# The work function across sheets that contain selenium and the search for a target value

Among 8 sheets that contain selenium, we look for a work function of 5.08 eV, allowing a tolerance of 0.03 eV. The work function is computed with WC in SIESTA 5.4.2, one candidate at a time. The table below lists the mean nearest-neighbour distance of the candidates, as obtained in earlier calculations.

```
candidate	mean nearest-neighbour distance (Å)
HfSnSe4	2.691
HfWSe2S2	2.498
TaMoSe2S2	2.481
TiSnSe4	2.605
TaNbBi2Se8	2.640
GeSe2	2.589
HfNbSe4	2.626
ZrSnSe4	2.708
```

In sheets that contain selenium, as earlier results show, those with a larger mean nearest-neighbour distance mostly also have a larger work function. The search is directed accordingly.

The first candidate is ZrSnSe4, with a work function of 5.93 eV. This is too high, so a crystal with a smaller mean nearest-neighbour distance comes next: HfWSe2S2, whose mean nearest-neighbour distance is 2.498 Å. It gives 5.09 eV. No further crystals need to be examined, since this one meets the target within the tolerance.